We search 11 films that contain zinc for a work function of 4.65 eV, with a tolerance of 0.06 eV. Candidates are calculated one by one using PBE in GPAW 26.7.0.

The following table gives the mean nearest-neighbour distance of the candidates, taken from earlier calculations.

| candidate | crystal structure | film | mean nearest-neighbour distance (Å) |
|---|---|---|---|
| ZnCu2(100) | C2/m | 3.9 Å | 2.50 |
| KZn2Ga2(100) | P4/nmm | 6.7 Å | 2.75 |
| ZnSiAsP(11-20) | R3m | 9.7 Å | 2.33 |
| ZnAl2Ni(100) | P2_1/m | 18.6 Å | 2.49 |
| ZnCo3Si5(11-20) | P3m1 | 7.6 Å | 2.29 |
| ZnRuB4(110) | Pmm2 | 4.9 Å | 1.83 |
| LiZn(111) | Fd-3m | 14.2 Å | 2.63 |
| Zn3Cd2Ag(11-20) | – | 9 Å, Ag at the surface | 2.68 |
| NbZn3(111) | Cu3Au type | 9.1 Å | 2.62 |
| Sr2ZnPdSi6(010) | Cm | 4.4 Å | 2.60 |
| MnZn2Cu(110) | P4/mmm | 5.8 Å | 2.58 |

For films that contain zinc, earlier results link a larger mean nearest-neighbour distance to a smaller work function in most cases. The choice of candidates follows this rule.

First we calculate KZn2Ga2(100): the work function is 3.05 eV. This is too low, so the next candidate has a smaller mean nearest-neighbour distance: ZnCo3Si5(11-20), with 2.29 Å. It gives 4.62 eV. The result matches the target of 4.65 eV, so this is the crystal sought. The search ends after two runs.